### Selection of a crystal with a given band gap from a set of crystals that contain indium

Among 14 crystals that contain indium, the one with a band gap of 1.59 eV, within 0.10 eV, is sought. The band gap is calculated for one candidate at a time with HSE06 in VASP 6.6.1. All calculations were performed on structures previously relaxed with PBEsol. The candidates are listed below together with their mean atomic masses, which are known in advance.

| candidate | structure | mean atomic mass (u) |
|---|---|---|
| VInCd2O6 | C2/m | 49 |
| GaInSb2 | P3m1 | 107 |
| In2O3 | C2/m | 56 |
| ScGa2InB4N8 | C2 | 28 |
| AlGaInP3 | Pmm2 | 51 |
| ScAlInN3 | P2_1 | 38 |
| Ga2InP3 | P3m1 | 58 |
| AlInBN3 | P2_1 | 32 |
| AlInAu2S4 | P222_1 | 83 |
| AlInSbAs | R3m | 85 |
| Sc2InN3 | I4/mmm | 41 |
| ScGa2InO6 | P-3m1 | 40 |
| Sc2AlInN4 | Pmmm | 36 |
| GdInO3 | P-3m1 | 64 |

Among crystals that contain indium, earlier results indicate that the band gap is mostly smaller where the mean atomic mass is higher. This trend was used in selecting candidates.

For ScGa2InB4N8, the first candidate, the band gap is calculated to be 3.69 eV. A crystal with a higher mean atomic mass is required because the result lies above the target. AlInAu2S4, with a mean atomic mass of 83 u, is calculated next and gives 1.58 eV. This crystal is thus the one sought, and no further candidates were calculated. In total, two runs were made.